Search over biaxial strain in its plane for a prescribed mean nearest-neighbour distance of GaSe (single layer)

The aim here is to find the biaxial strain in its plane for which GaSe (single layer) has a mean nearest-neighbour distance of 2.479 Å, to within 0.001 Å. Calculations were carried out with GPAW 26.7.0 at the PBEsol level. Runs are available at 0, +1, +2 and +4 % and at no other settings.

The first run, at 0 %, gives 2.455 Å. Because stretching a crystal usually moves its atoms apart, a result that is too low points towards +2 %. The calculation at that setting gives 2.467 Å. From the last two runs, a linear estimate puts the target at approximately +4.0 %. At +4 %, the closest available setting, the value is 2.479 Å. This lies within the tolerance, and the search ends here.